A target electron affinity among films with (001) faces

Among 8 films with (001) faces, the aim is to find one whose electron affinity equals 2.594 eV to within 0.050 eV. Candidates are calculated one after another with HSEsol in VASP. The structures were taken from an earlier relaxation with r2SCAN.

Earlier calculations give the band gap of each candidate, listed in the following table.

```json
[
  {"candidate": "CaTiO3(001)", "crystal structure": "Pnma", "film": "5.3 Å", "band gap (eV)": 4.497},
  {"candidate": "TiO2(001)", "crystal structure": "Pnma", "film": "18.1 Å", "band gap (eV)": 4.099},
  {"candidate": "BeO(001)", "crystal structure": "P4_2/mnm", "film": "8.1 Å", "band gap (eV)": 7.006},
  {"candidate": "Ta2O5(001)", "crystal structure": "C2/c", "film": "8.0 Å", "band gap (eV)": 4.390},
  {"candidate": "YbS(001)", "crystal structure": "rock salt", "film": "8.5 Å", "band gap (eV)": 3.036},
  {"candidate": "ScGaO3(001)", "crystal structure": "Pnma", "film": "10.0 Å", "band gap (eV)": 4.407},
  {"candidate": "MgZnO2(001)", "crystal structure": "I4_1/amd", "film": "4.3 Å", "band gap (eV)": 2.755},
  {"candidate": "YWN3(001)", "crystal structure": "C2/c", "film": "11.6 Å", "band gap (eV)": 2.571}
]
```

Within films with (001) faces, earlier results link a larger band gap to a smaller value of electron affinity in most cases. The candidates are chosen accordingly. For Ta2O5(001), the first candidate, the calculation gives 5.099 eV. To bring the value down, the next candidate is CaTiO3(001), with a larger band gap of 4.497 eV. Its result is 2.551 eV. The crystal therefore meets the requirement, and no further candidate is examined.